# The bulk modulus of crystals that contain magnesium: locating a match

Among 12 crystals that contain magnesium, which one has a bulk modulus of 20.42 GPa (within 4.00 GPa)? We compute candidates singly with SevenNet-0+D3(BJ) in SevenNet 0.13.0.

Earlier calculations supply the mean nearest-neighbour distance for all candidates. We list them in the table below.

| candidate | mean nearest-neighbour distance (Å) |
|---|---|
| K2BaMgP2O8 (P-3m1) | 1.8363 |
| Mg5SeS4 (Imm2) | 2.4473 |
| MgAlInO4 (Imma) | 1.9880 |
| Mg2HfSiO6 (R3) | 1.8866 |
| CaMgCd2Cl8 (P2/m) | 2.6095 |
| MgNb2O6 (P2/c) | 1.9042 |
| Mg2SiSnO6 (R3) | 1.8894 |
| Mg2CdSnO4 (Pm) | 2.0896 |
| MgZn2Cd3O6 (C2) | 2.0510 |
| Mg2ZrTi3O10 (Cm) | 1.9222 |
| MgTe (NiAs type) | 2.9535 |
| BaSr2MgGe2O8 (P-3m1) | 1.9435 |

Among crystals that contain magnesium, a larger mean nearest-neighbour distance mostly goes with a lower bulk modulus, according to earlier results. This guides our choice of candidates.

The first candidate is Mg5SeS4, and its bulk modulus comes out as 55.37 GPa. That is too high, so we take a crystal with a larger mean nearest-neighbour distance: CaMgCd2Cl8, with 2.6095 Å. It gives 21.05 GPa. With this the target 20.42 GPa is reached, and this crystal is our answer. The search uses two runs.